For NiPS3 (C2/m), we search for the strain along [010] under uniaxial stress that gives a volume per atom of 17.93 Å³ within 0.02 Å³, calculating each setting with PBE+D3(BJ) in VASP. Keep in mind that calculations are available only at 0, +1.2, +2.4 and +3.6 %, so the answer has to be one of these settings.

We start at 0 % and obtain 17.69 Å³. So far the result is too low. Recall that stretching a crystal usually gives it more volume. Following that, we try +1.2 % next and obtain 17.81 Å³. Fitting a straight line to the last two results suggests +2.4 %. Rounding to the nearest available setting, we run +2.4 % and get 17.92 Å³. That is within the tolerance, which ends the search after three runs.